For Pt2SiGe (Pmc2_1), which strain along [010] under uniaxial stress gives a density of 13.36 g/cm³, within 0.01 g/cm³? Each run is an LDA calculation in Quantum ESPRESSO. The calculations can be done at -1.5, -0.75, 0, +0.75 and +1.5 % and at no other setting.

First run: 0 %, giving 13.40 g/cm³.

Because stretching a crystal usually lowers its density and the current value is too high, the next setting to try is +1.5 %. This yields 13.33 g/cm³.

By a linear estimate the target lies near +0.86 %. The nearest setting available is +0.75 %. Result: 13.36 g/cm³.

The result is close enough to the target 13.36 g/cm³. No further run is needed.